The aim is to find the strain along [11-20] under uniaxial stress at which the mean nearest-neighbour distance of GaN (wurtzite) comes to 1.9670 Å, within 0.0005 Å. Calculations with PET-OMat-S in UPET are used for this. The available settings are limited to -1.2, 0, +1.2 and +2.4 %, and no runs can be made at other values.

Starting at +2.4 %, the result is 1.9699 Å.
The value obtained is too high. Physically, stretching a crystal usually moves its atoms apart. The search accordingly proceeds to 0 %, with a result of 1.9672 Å.
This agrees with the target of 1.9670 Å within the tolerance. The search stops.